It was to be found which of 12 crystals of four elements reaches a formation energy of -1.2269 eV/atom, within 0.0700 eV/atom. For this, the candidates were calculated one at a time with PBE, using VASP.

Known values of the mean atomic mass for all candidates are listed below.

```
candidate              mean atomic mass (u)
VTlSnC (P3m1)                            97
GeSb2P2I2 (R3m)                          90
Li2NbCo3O8 (R-3m)                        29
Sr2SiN2Cl2 (C2/m)                        43
Ti2TaNbCo8 (P3m1)                        70
BaMn3Ni6P5 (P6_3/mmc)                    54
YSc2InN4 (R3m)                           44
MgVAsP (P-3m1)                           45
ZrCuSiAs (P4/nmm)                        64
Y2Pt2BiSb (R3m)                         150
Zn2Fe3RuGe2 (I4mm)                       68
Ba3LaRu2O9 (P6_3/mmc)                    60
```

For crystals of four elements, a higher mean atomic mass has been found in earlier results to go mostly with a higher formation energy. The choice was guided by this.

For Li2NbCo3O8, the first candidate, the formation energy came out as -1.7081 eV/atom. Too low, so the search moved to a higher mean atomic mass, choosing MgVAsP at 45 u. It gave -0.4322 eV/atom. By a linear estimate through the last two results, the target lies at a mean atomic mass of about 35 u. Among the remaining candidates, Sr2SiN2Cl2 is closest, at 43 u, and gave -1.3844 eV/atom. To bring the result up, YSc2InN4 was taken next, as its mean atomic mass of 44 u is higher. It gave -1.2716 eV/atom. With this value the target of -1.2269 eV/atom is reached within the tolerance, and this crystal was taken as the answer after four runs.